Among 14 crystals that contain nitrogen, we look for a density of 4.39 g/cm³, within 0.40 g/cm³. Calculations with optB88-vdW in CP2K 2026.2 handle one candidate at a time. The mean atomic mass of each candidate is known in advance, as the table shows:

| candidate | structure | mean atomic mass (u) |
|---|---|---|
| TaWCN | P-6m2 | 97.70 |
| Ga4PN3 | P-43m | 43.99 |
| AgAsN2 | I-42d | 52.70 |
| GaInAsN | P3m1 | 68.37 |
| HgPI2N | Amm2 | 99.87 |
| Hf3N4 | Fd-3m | 84.50 |
| Al2PN | P3m1 | 24.74 |
| BN | P6_3/mmc | 12.41 |
| HfTiN2Cl2 | P2_1/m | 54.21 |
| CdCN2 | R-3m | 38.11 |
| ZrW2N3 | P-3m1 | 83.49 |
| Si5GeN8 | Pm | 23.22 |
| AlN | zinc blende | 20.49 |
| TiN | zinc blende | 30.94 |

The choice of candidates draws on a trend seen in crystals that contain nitrogen. There, a higher mean atomic mass mostly goes with a higher density. The first candidate is GaInAsN. Its density comes out at 5.66 g/cm³. This is above the target. A candidate with a lower mean atomic mass should help, and HfTiN2Cl2 has one, at 54.21 u. Its result is 5.01 g/cm³. A linear estimate from the last two results points to a mean atomic mass near 40.70 u. The closest remaining candidate is CdCN2, with 38.11 u. Its result is 4.66 g/cm³. The result falls within the tolerance. This is the crystal the search set out to find.